Of 12 crystals that contain vanadium, one is sought whose volume per atom is 11.185 Å³, within 0.200 Å³. Runs use PBEsol in VASP, one candidate after another.

The mean atomic mass of each candidate is already known and is listed below.

| candidate | structure | mean atomic mass (u) |
|---|---|---|
| ZrV3 | Fm-3m | 61.0 |
| Zr2NbVSi4 | Pmm2 | 54.8 |
| HfNb2VO8 | P2/m | 45.3 |
| VInO4 | P2/c | 38.3 |
| VSbO4 | Cmmm | 39.4 |
| V3Te4 | P6_3/m | 94.7 |
| VAgP2 | R-3m | 55.2 |
| V2RuW | Heusler | 96.7 |
| Hf3VAlSi3 | Pm | 87.2 |
| V2Si | P6_3/mmc | 43.3 |
| VB | Cmcm | 30.9 |
| VPtSi | P6_3/mmc | 91.4 |

Earlier results for crystals that contain vanadium show that those with a higher mean atomic mass mostly have a larger volume per atom. This guides the choice here, though the rule is drawn from crystals that contain vanadium only.

For HfNb2VO8, the first candidate, the volume per atom is 11.469 Å³. That is too high, so next comes a crystal with a lower mean atomic mass: VSbO4, at 39.4 u. It gives 11.065 Å³. The crystal matches the target of 11.185 Å³, so no further crystals need checking.